# Finding the biaxial strain in the (100) plane that gives TlCl (Cmcm) a wanted volume per atom

The task in this entry is to find the biaxial strain in the (100) plane at which the volume per atom of TlCl (Cmcm) comes to 29.30 Å³, with a tolerance of 0.02 Å³. I use PBEsol in VASP 6.6.1. The available settings are limited to -0.5, 0, +0.5 and +1 %. No other settings can be run.

Beginning with 0 %, I get 29.03 Å³. So far the result is too low. It is known that stretching a crystal usually gives it more volume. This points me to +0.5 %, and that run gives 29.17 Å³. Drawing a straight line through the two latest results, I expect the target at roughly +0.96 %. The nearest setting I can use is +1 %. It gives 29.31 Å³. With this value inside the tolerance, the search is complete after three runs.